**Search for a given band gap among crystals of four elements**

The aim is to identify, among 14 crystals of four elements, a crystal whose band gap is 2.0 eV within 0.2 eV. Calculations with HSE06@PBE in GPAW are performed on one candidate at a time. The atomic positions and cell shapes were taken from earlier relaxations carried out with PBEsol. Each candidate's mean atomic mass has been determined previously and is shown below.

| candidate | structure | mean atomic mass (u) |
|---|---|---|
| Al2GaInN4 | P-42m | 36.82 |
| Sr2H2BrCl | P4mm | 48.77 |
| Al5Sb3AsP | Cm | 60.61 |
| K4PdPtC4 | P-3m1 | 50.59 |
| SrZnCdAs2 | P3m1 | 83.05 |
| Ca2LaNbO6 | Fm-3m | 40.80 |
| AlGa10SbP12 | P1 | 50.74 |
| Zn2Cd4Te5S | P1 | 104.20 |
| AlGa3In4N8 | P-4 | 50.47 |
| AlGaAg2Se4 | I-4 | 78.54 |
| BaMo2PbO8 | I-4 | 55.37 |
| Na2SnTeO6 | R-3 | 38.83 |
| Al4In2As5P | Cm | 61.93 |
| Ca2ZrHfO6 | P4/mmm | 44.59 |

Prior results for crystals of four elements suggest that the band gap is mostly smaller where the mean atomic mass is higher, and the search makes use of this relation.

The first candidate is Al5Sb3AsP, and its band gap comes out at 1.4 eV. This result is too low, so a crystal with a lower mean atomic mass is taken next: AlGa10SbP12, whose mean atomic mass is 50.74 u. It gives 0.7 eV. The result for AlGa10SbP12 moved away from the target, contrary to the rule of thumb, which shows that the mean atomic mass does not determine the outcome alone. The search continues nonetheless. As the result is too low, Na2SnTeO6 is chosen next, its mean atomic mass of 38.83 u being lower. It produces 2.5 eV. A linear estimate from the last two results puts the target near a mean atomic mass of 42.14 u. Of the candidates still available, Ca2LaNbO6, at 40.80 u, is closest, and its calculation yields 4.6 eV. For Ca2LaNbO6, the result moved away from the target in spite of the rule of thumb. Evidently the mean atomic mass is not all that matters, and further candidates are considered. As the result is too high, K4PdPtC4 is chosen next, its mean atomic mass of 50.59 u being higher. It produces 2.1 eV. Accordingly, this is the crystal sought, and no further candidates need to be examined.